### Selecting crystals of three elements by their band gap

The aim was to find which of 9 crystals of three elements has a band gap of 1.982 eV, within 0.100 eV. Candidates were calculated one after another using HSE06+D3(BJ) in the unnamed plane-wave code. The calculations used structures that had previously been relaxed with PBEsol.

The mean atomic mass of each candidate is already known and is listed below.

| candidate | mean atomic mass (u) |
|---|---|
| Sc3GaN4 (R-3m) | 32.6 |
| Zr4Sb4C (I4/mmm) | 96.0 |
| HfTiO4 (P-4m2) | 48.4 |
| ZnBeS2 (R3m) | 34.6 |
| LiNbO3 (R-3c) | 29.6 |
| Cd6SeS5 (P-4m2) | 76.1 |
| Hg6SeS5 (P-4m2) | 120.2 |
| Zn6SeS5 (P-4m2) | 52.6 |
| Al3InN4 (C2/m) | 31.5 |

For crystals of three elements, earlier results indicate that the band gap is mostly smaller where the mean atomic mass is higher. The choice of candidates follows this trend. The first calculation, for LiNbO3, gave 3.962 eV. To lower the result, the next candidate needed a higher mean atomic mass. Cd6SeS5, with 76.1 u, gave 2.001 eV. It is therefore the crystal that was looked for. The search required two runs.